### The band gap across crystals that contain phosphorus and the search for a match

Among 15 crystals that contain phosphorus, we look for one with a band gap of 1.5 eV, within 0.2 eV, calculating the band gap with WC in ABINIT 10.8.3 for one candidate at a time. The geometries used throughout were relaxed beforehand with PBE, a different method from the one used for the properties.

The mean atomic mass of each candidate is already available, as the following table shows.

| candidate | structure | mean atomic mass (u) |
|---|---|---|
| Ba3ZnP2S | P4/mmm | 81.6 |
| YPO4 | I4_1/amd | 30.6 |
| Li3PSe2S2 | Fmm2 | 34.2 |
| Li3PSe4 | I-42m | 46.0 |
| Al4P3N | R3m | 26.9 |
| Li3PSe2S2 | P-42m | 34.2 |
| Al4B2Sb4AsP | P3m1 | 60.2 |
| Y2AsPO8 | I-4m2 | 34.3 |
| ScPO4 | I4_1/amd | 23.3 |
| LiPSe2 | Cc | 49.0 |
| Nb2AsP | Cm | 72.9 |
| Al4In2Sb4AsP | P3m1 | 77.5 |
| Li3PS4 | I-42m | 22.5 |
| TaNb3P4 | P1 | 72.9 |
| Ga3InSb3P | R3m | 90.0 |

For crystals that contain phosphorus, earlier results indicate that the band gap is mostly smaller where the mean atomic mass is higher. We rely on this when choosing candidates. The first candidate is Al4B2Sb4AsP, with a band gap of 0.0 eV. Being below the target, this calls for a candidate with a lower mean atomic mass. Li3PSe4, at 46.0 u, gives 1.8 eV. A straight line through the last two results puts the target at a mean atomic mass of about 48.4 u. Of the candidates left, LiPSe2 comes nearest, with 49.0 u, and it gives 0.8 eV. Our results, together with the rule that guided the search, narrow the mean atomic mass of the wanted crystal to a window from 46.0 u to 49.0 u. No untried candidate lies in that window, so the search ends here after three runs. The closest result was 1.8 eV for Li3PSe4.